**Finding the biaxial strain in the (0001) plane at which MnS (R-3m) reaches a given volume per atom**

At which biaxial strain in the (0001) plane does the volume per atom of MnS (R-3m) come to 15.876 Å³, to within 0.030 Å³? We answer this question with PBEsol calculations in VASP. Runs may be carried out at -1.6, -0.8, 0, +0.8 and +1.6 %, and at no other settings.

The calculation at 0 %, our starting point, gives 15.951 Å³. Because stretching a crystal usually gives it more volume, a result that is too high tells us on which side of the current setting to look. The next run uses -0.8 % and yields 15.802 Å³. Between the neighbouring settings -0.8 % and 0 % the result passes through the target value 15.876 Å³, but neither setting brings it within the tolerance. The best available choice is -0.8 %, which gives 15.802 Å³. A linear estimate between the two results places the target near -0.40 %.